Which of 10 crystals that contain scandium has an elastic constant C12 of 79 GPa, within 3 GPa? The elastic constant C12 is calculated with PBEsol in the unnamed plane-wave code, one candidate at a time. From earlier calculations we know the formation energy of each candidate. These values are collected below.

```
candidate  structure  formation energy (eV/atom)
ScAlIn2O6      P-6m2                     -2.4325
Sc3AlN4       P4/mmm                     -1.8025
LiScAuSn       F-43m                     -0.5675
Sc2FeCoO6         R3                     -2.2974
ScGaIn2O6      P-6m2                     -2.1725
YSc2N3         P-3m1                     -1.9472
Y2ScAlO6          R3                     -3.3804
Sc2CuAgS4        I-4                     -1.1483
Ba2ScTaO6     P4/mmm                     -3.2403
ScAuO2          R-3m                     -2.2621
```

Earlier results for crystals that contain scandium show that those with a higher formation energy mostly have a lower elastic constant C12. This guides the choice. For the first candidate, YSc2N3, the calculation gives 100 GPa. This is too high, so the next candidate should have a higher formation energy: Sc3AlN4, with -1.8025 eV/atom. It gives 78 GPa. This crystal meets the target of 79 GPa within the tolerance, so it is the one we wanted.